We look for the biaxial strain in its plane at which W2Se3S (single layer) has a maximum zone-centre phonon frequency without LO shift of 389.9 cm⁻¹. A deviation of up to 0.9 cm⁻¹ is accepted. The calculations use PET-OMAD-S in UPET 0.3.1. The only settings that can be computed are -2, -1, 0, +1 and +2 %.

At -1 %, the first run gives 394.0 cm⁻¹. The value so far is too high. The direction of change is not yet known. A run at -2 % is made to find it. It gives 397.8 cm⁻¹. Drawing a straight line through the last two results gives about +0.1 % for the target. The nearest setting available is 0 %. It yields 389.6 cm⁻¹. This value is close enough to 389.9 cm⁻¹. The search ends after three runs.

All runs from this section appear in the table below. They are given in the order in which they were made.

| strain (%) | max. phonon at Γ, no LO shift (cm⁻¹) |
|---|---|
| -1 | 394.0 |
| -2 | 397.8 |
| 0 | 389.6 |